This search aims to find the biaxial strain in the (10-10) plane at which Si3Ge2C (P3m1) attains a mean nearest-neighbour distance of 2.131 Å, to within 0.001 Å, using PET-OMAD-S calculations in UPET. Because the runs could be performed only at -1.5, -1, -0.5 and 0 %, the search for the wanted value is restricted to these settings.

A first calculation at 0 % gives 2.143 Å.

The value so far was too high. Because stretching a crystal usually moves its atoms apart, the next run used -1 %, which gave 2.132 Å.

The value is therefore acceptable, and the search concludes after two runs in total.